At which strain along [001] under uniaxial stress does the volume per atom of Ca2SnO4 (Pbam) come to 13.112 Å³, within a tolerance of 0.004 Å³? To answer this, a series of rigid-ion Morse calculations was run in LAMMPS. Calculations are available only at -1.5, -1, -0.5 and 0 %, so the answer can be given only in terms of these settings.

A first calculation at -0.5 % gives a value of 13.136 Å³. The value obtained so far is too high, and since stretching a crystal usually gives it more volume, the next run was placed at -1 %, which gave 13.109 Å³. This lies within the tolerance of the target, and the search therefore ends here. Between the runs already made, the value of exactly 13.112 Å³ would be reached at roughly -0.944 %, according to an interpolation.